A target band gap among crystals of four elements

Which of 12 crystals of four elements has a band gap of 2.094 eV, within 0.100 eV? We calculate the band gap for one candidate at a time, with RPBE in ABINIT 10.8.3. The geometries are those relaxed with r2SCAN, not with the method used for the values. The table gives the known mean atomic mass of each candidate.

| candidate | mean atomic mass (u) |
|---|---|
| ZrTeH2O6 (R-3) | 31.68 |
| AlInB2Sb4 (P-4m2) | 81.31 |
| Ag5PS4Cl2 (Amm2) | 64.12 |
| Ti3ZnCdO8 (R3m) | 34.57 |
| ZrTiPd2Sn2 (P-4m2) | 98.23 |
| Ti2PdPtSi2 (Pmn2_1) | 75.57 |
| HgSnCO (R3m) | 86.83 |
| TaW2Mo3C6 (P3m1) | 75.71 |
| NbW2Mo3C6 (P3m1) | 68.38 |
| Ti2SnPbO6 (P4/mmm) | 51.76 |
| Ba2ZrTiO6 (Pmm2) | 50.97 |
| Sc3AlInN5 (Cm) | 34.67 |

The choice follows a trend from earlier results for crystals of four elements: a higher mean atomic mass mostly comes with a smaller band gap.

First we calculate NbW2Mo3C6. We get 0.000 eV. We need a higher value, so we move to a lower mean atomic mass. ZrTeH2O6 has 31.68 u and gives 2.679 eV. Fit a straight line to the last two results. The target sits at a mean atomic mass of about 39.69 u. Sc3AlInN5, with 34.67 u, is the best match left and yields 1.294 eV. Too low. Ti3ZnCdO8 has a lower mean atomic mass, 34.57 u. Its result is 2.097 eV. This is within the tolerance of the target, and the search stops after four runs.